**Locating a wanted formation energy among crystals that contain hafnium**

One candidate at a time, calculations with LDA in VASP 6.6.1 determine the formation energy until one of 12 crystals that contain hafnium gives −2.85 eV/atom within 0.10 eV/atom. Each candidate already has a calculated mean nearest-neighbour distance from earlier work, listed here:

| candidate | mean nearest-neighbour distance (Å) |
|---|---|
| Zr3HfO8 (Pmm2) | 2.0671 |
| HfO2 (Pca2_1) | 2.0422 |
| Hf5Nb3 (Pm) | 2.7823 |
| Hf2NbWO8 (Pm) | 2.0076 |
| HfTaC2 (P-3m1) | 2.2747 |
| HfSiO4 (I4_1/amd) | 1.7006 |
| Hf6AlSiC4 (P-6m2) | 2.3377 |
| HfTiCN (P3m1) | 2.1725 |
| HfTiPb2O6 (I4/m) | 2.0917 |
| Y2HfSiO7 (Cm) | 1.8400 |
| Hf3SnO8 (Pmm2) | 2.0298 |
| Hf3TiSe8 (C2/m) | 2.5505 |

For crystals that contain hafnium, earlier results link a larger mean nearest-neighbour distance to a higher formation energy in most cases. The choice of the next candidate follows this trend.

A calculation for Hf5Nb3, the first candidate, gives a formation energy of 0.15 eV/atom. The value is too high, so HfTaC2, with a smaller mean nearest-neighbour distance of 2.2747 Å, comes next and gives −0.40 eV/atom. That is too high, so the next candidate has a smaller mean nearest-neighbour distance: Y2HfSiO7, with a mean nearest-neighbour distance of 1.8400 Å. It gives −3.73 eV/atom. By a linear estimate, the target corresponds to a mean nearest-neighbour distance of about 1.9549 Å. Of the candidates left, Hf2NbWO8 with 2.0076 Å comes closest and returns −3.19 eV/atom. A straight line through the last two results puts the target at a mean nearest-neighbour distance of about 2.1131 Å. Among the remaining candidates, HfTiPb2O6 comes nearest (2.0917 Å) and gives −2.80 eV/atom. The search ends here, after five runs, with this crystal as the answer.